The goal is a density of 9.24 g/cm³, to within 0.40 g/cm³, among 11 crystals that contain tungsten. Candidates are calculated one after another with PET-OMat-S in UPET.

Already available for every candidate is its mean atomic mass:

```
candidate   structure  mean atomic mass (u)
HfV2WSi4           Pm                  72.1
NaSrLaWO6       F-43m                  52.9
Zr3Al2W3C4      P-3m1                  77.3
TaW2           I4/mmm                 182.9
W3Mo2N5            Cm                  81.3
Ti2TaWSi4        Pmm2                  71.6
TiNi2WSi4        P2/m                  57.7
Nb2WMo2        I4/mmm                 112.3
Al3RuW           I4mm                  73.2
K2TiWO6        P4/mmm                  40.6
Ta3W2C5          R-3m                  97.1
```

Guide for the choice: in earlier results for crystals that contain tungsten, the density was mostly higher where the mean atomic mass was higher.

1. First run: Ta3W2C5, giving 14.74 g/cm³.
2. Above the target. Next is K2TiWO6, whose mean atomic mass is lower at 40.6 u, with a result of 5.35 g/cm³.
3. The linear estimate is a mean atomic mass of about 64.0 u. Of the remaining candidates, TiNi2WSi4 comes closest with 57.7 u, and it gives 7.17 g/cm³.
4. A straight line through the last two results gives a target mean atomic mass of about 77.1 u. Zr3Al2W3C4, at 77.3 u, is the closest one left and yields 9.19 g/cm³.

The crystal fits the target 9.24 g/cm³. The search is finished.